Which pressure gives Li2CuCl3 (P-3m1) a minimum direct gap of 3.41 eV, within 0.04 eV? We address this with WC calculations in SIESTA 5.4.2. Calculations are available only at 0, 3, 6 and 9 GPa.

At 9 GPa, the first calculation yields 3.51 eV.

Starting from the end of the range gives a value that exceeds the target. All remaining settings lie on one side. The next choice is 6 GPa, giving 3.39 eV. With this result inside the tolerance, the search stops.